Screening crystals of space group P3m1 that contain oxygen for a given band gap

Among 8 crystals of space group P3m1 that contain oxygen, I searched for one whose band gap equals 1.73 eV to within 0.07 eV, using PBE+D3(BJ) calculations in VASP, one candidate at a time.

The table below gives the volume per atom of every candidate, taken from earlier calculations.

```json
[
  {"candidate": "Ta2SeO3", "volume per atom (Å³)": 14.306},
  {"candidate": "LiAsO2", "volume per atom (Å³)": 12.935},
  {"candidate": "ScAlO3", "volume per atom (Å³)": 11.146},
  {"candidate": "ScInO3", "volume per atom (Å³)": 13.022},
  {"candidate": "CaHg2SnO5", "volume per atom (Å³)": 13.609},
  {"candidate": "MoSnTeO8", "volume per atom (Å³)": 16.385},
  {"candidate": "ScGaO3", "volume per atom (Å³)": 11.860},
  {"candidate": "SrHg2SnO5", "volume per atom (Å³)": 14.148}
]
```

For crystals of space group P3m1 that contain oxygen, earlier calculations show that the band gap mostly falls as the volume per atom rises: a larger volume per atom usually comes with a smaller band gap. This guided my choice. Starting with CaHg2SnO5, I obtain 0.00 eV. Because this is too low, I picked ScAlO3 next, with a smaller volume per atom (11.146 Å³). The calculation yields 3.58 eV. The last two results, joined by a straight line, point to a volume per atom of about 12.419 Å³. Among those left, LiAsO2 is closest, at 12.935 Å³. It yields 1.78 eV. With this result, the crystal meets the target value 1.73 eV, and no further candidates were needed.